Search among films that contain gallium for a given band gap

Candidates are drawn from 13 films that contain gallium, and for each in turn the band gap is calculated with PBE in Quantum ESPRESSO 7.5. The aim is a value of 1.54 eV, within 0.06 eV.

The following table gives, for each candidate, the mean nearest-neighbour distance as found in earlier calculations.

```
candidate	crystal structure	film	mean nearest-neighbour distance (Å)
GaAlN2(010)	Cm	4.8 Å	1.8552
AlGaO3(100)	C2/m	15.7 Å	1.8460
AlGaInP3(11-20)	P3m1	8.0 Å	2.3892
AlGa2As2N(100)	I-4m2	3.8 Å	2.1654
GaIn2SbP2(11-20)	P3m1	8.5 Å	2.5329
MnGaCo2(110)	Heusler	4.0 Å	2.4728
Al2GaInN4(100)	I-4	11.5 Å	1.8980
GaCuS2(11-20)	P3m1	5.7 Å	2.2482
GaN(110)	zinc blende	6.4 Å	1.9061
Ga2In3As5(010)	Cm	6.4 Å	2.5587
GaCo(110)	CsCl type	4.1 Å	2.5193
Ga3In3Bi4Sb2(001)	–	15 Å, Sb at the surface	3.0020
LiGaAgPTe(110)	–	10 Å, Ag at the surface	2.5564
```

In earlier results for films that contain gallium, those with a larger mean nearest-neighbour distance have mostly shown a smaller band gap. The search makes use of this. The search begins with AlGaInP3(11-20), which gives 1.42 eV. The value lies below the target, so GaCuS2(11-20), whose mean nearest-neighbour distance of 2.2482 Å is smaller, is calculated next, giving 0.90 eV. The value for GaCuS2(11-20) departs from the target rather than approaching it, so the mean nearest-neighbour distance is only a partial guide. With the result below the target, Al2GaInN4(100) follows, having a mean nearest-neighbour distance of 1.8980 Å, which is smaller. Its result is 0.38 eV. With Al2GaInN4(100), the search moves away from the target despite the rule of thumb, indicating that more than the mean nearest-neighbour distance matters. With the result below the target, AlGaO3(100) follows, having a mean nearest-neighbour distance of 1.8460 Å, which is smaller. Its result is 2.67 eV. The value lies above the target, so GaAlN2(010), whose mean nearest-neighbour distance of 1.8552 Å is larger, is calculated next, giving 1.56 eV. This crystal meets the target within the tolerance and is the one sought, found after five runs.